The aim here is to find which of 10 crystals that contain oxygen has a density of 6.1 g/cm³ within 0.2 g/cm³, calculating the density with LAK in VASP for one candidate at a time.

The following table gives the known mean atomic mass of each candidate.

| candidate | structure | mean atomic mass (u) |
|---|---|---|
| La2O3 | Pbcn | 65.16 |
| Sr2MgTeO6 | Fm-3m | 42.31 |
| MgSiO3 | Cmcm | 20.08 |
| ZrSn2Pb3O9 | Pmm2 | 72.95 |
| NaSbO3 | R-3 | 38.55 |
| BaHf2PbO6 | P4/mmm | 79.75 |
| SrO | rock salt | 51.81 |
| B6O | R-3m | 11.55 |
| BaSrZr2O6 | P4/mmm | 50.34 |
| La2YAlO6 | P4/mmm | 48.97 |

Among crystals that contain oxygen, a higher mean atomic mass has mostly gone along with a higher density in earlier results, which served as a guide in this search.

The search begins with ZrSn2Pb3O9, which gives a density of 8.4 g/cm³. The value is too high, which points to a crystal with a lower mean atomic mass, and La2YAlO6, whose mean atomic mass is 48.97 u, yields 5.9 g/cm³. The value is close enough to 6.1 g/cm³ to identify this crystal as the one sought, after two runs.